Selecting among crystals of space group P2_1 by density

The task is to find, among 9 crystals of space group P2_1, a crystal whose density is 13.747 g/cm³ within 0.200 g/cm³. Each candidate is calculated in turn with PBE, using VASP. The following table gives the known mean atomic mass for every candidate.

```json
[
  {"candidate": "Mn2AlSb", "mean atomic mass (u)": 64.7},
  {"candidate": "FeNiSi2", "mean atomic mass (u)": 42.7},
  {"candidate": "InBiF4", "mean atomic mass (u)": 66.6},
  {"candidate": "GaOs2P", "mean atomic mass (u)": 120.3},
  {"candidate": "InNi2Sb", "mean atomic mass (u)": 88.5},
  {"candidate": "Fe2SiGe", "mean atomic mass (u)": 53.1},
  {"candidate": "FePdSi2", "mean atomic mass (u)": 54.6},
  {"candidate": "NiPtSiGe", "mean atomic mass (u)": 88.6},
  {"candidate": "GaRu2P", "mean atomic mass (u)": 75.7}
]
```

Among crystals of space group P2_1, a higher mean atomic mass mostly goes with a higher density, as earlier results show. The search uses this to pick candidates.

1. For the first candidate, InBiF4, the result is 4.979 g/cm³.
2. This is too low, so the next candidate has a higher mean atomic mass: GaOs2P, at 120.3 u. It gives 13.801 g/cm³.

This crystal is the one sought, and the search ends.